## Which of the films with (001) faces has the wanted electron affinity

The task is to find, among 11 films with (001) faces, one with an electron affinity of 0.8 eV, to within 0.1 eV. Each candidate is calculated separately with PBEsol in VASP.

Values of the band gap for all candidates, known from earlier calculations, are given here.

| candidate | crystal structure | film | band gap (eV) |
|---|---|---|---|
| Ge3Sn2O10(001) | – | 7 Å, Sn at the surface | 0.173 |
| ScGaO3(001) | Pnma | 7.5 Å | 2.875 |
| SiGeN2O(001) | P2_1 | 19.2 Å | 2.791 |
| ZrO2(001) | rutile | 4.8 Å | 2.529 |
| Zr3Se2O4(001) | – | 8 Å, Se at the surface | 0.770 |
| ZrGeO4(001) | I4_1/a | 13.2 Å | 3.885 |
| MgTa2O6(001) | P4_2/mnm | 9.2 Å | 2.577 |
| LiInSi2O6(001) | C2/c | 5.1 Å | 1.319 |
| KH(001) | – | 11 Å, K at the surface | 3.116 |
| ZrS2(001) | P2_1/c | 9.3 Å | 1.027 |
| Ba2ZnO3(001) | C2/c | 18.7 Å | 2.465 |

To choose among the candidates, we use what earlier results for films with (001) faces show: a larger band gap mostly comes with a smaller electron affinity. For Ba2ZnO3(001), the first candidate, the calculated electron affinity is 1.7 eV. That is too high, so the next candidate has a larger band gap: KH(001), with 3.116 eV. It gives 0.7 eV. With this result the search is complete, and this is the crystal that was looked for.